This search looks among 8 films with (001) faces that contain nitrogen for one with a density of states near the Fermi level of 0.389 states/eV per atom, within 0.020 states/eV per atom. Candidates are calculated one by one with PBE in the unnamed code.

Earlier calculations give the mean nearest-neighbour distance of each candidate. The table lists these values.

| candidate | crystal structure | film | mean nearest-neighbour distance (Å) |
|---|---|---|---|
| HfN(001) | rock salt | 6.8 Å | 2.21 |
| Ti6CN5(001) | Cmmm | 12.8 Å | 2.08 |
| ZrHfN2(001) | Pmmn | 16.5 Å | 2.26 |
| Hf2TiCN2(001) | I4/mmm | 13.7 Å | 2.19 |
| TiN(001) | rock salt | 8.5 Å | 2.04 |
| HfTiN2(001) | Pmmn | 15.8 Å | 2.18 |
| HfVN2(001) | Pmmn | 5.1 Å | 2.10 |
| Ti2N(001) | rutile | 7.6 Å | 2.01 |

Earlier results for films with (001) faces that contain nitrogen show a trend. Those with a larger mean nearest-neighbour distance mostly have a lower density of states near the Fermi level. We use this to guide the choice.

The first candidate is Ti2N(001). Its density of states near the Fermi level comes out at 0.970 states/eV per atom. This is too high, so the next candidate has a larger mean nearest-neighbour distance: Hf2TiCN2(001), with 2.19 Å. It gives 0.293 states/eV per atom. A linear estimate from the last two results gives a mean nearest-neighbour distance of about 2.16 Å. The closest remaining candidate is HfTiN2(001), at 2.18 Å. It gives 0.391 states/eV per atom. This is the crystal we were looking for. No more candidates are needed.